At which strain along [1-100] under uniaxial stress does the band gap of ScAl2N3 (P3m1) come to 4.20 eV? The tolerance is 0.01 eV. Runs are done with HSE03 in VASP. Structures come from an earlier relaxation with PBEsol. Calculations can be done for 0, +1.5, +3 and +4.5 % and for no other settings.

Starting point: 0 %. Result: 4.04 eV. Run one was at an extreme setting. The value was below the target. Only one direction is left to search. +3 % was tried next. Result: 4.14 eV.

The last two points on a straight line give about +4.8 % for the target. The run goes to +4.5 %, the nearest option, and gives 4.20 eV. The value is within the tolerance. The target was 4.20 eV. Runs made: three runs.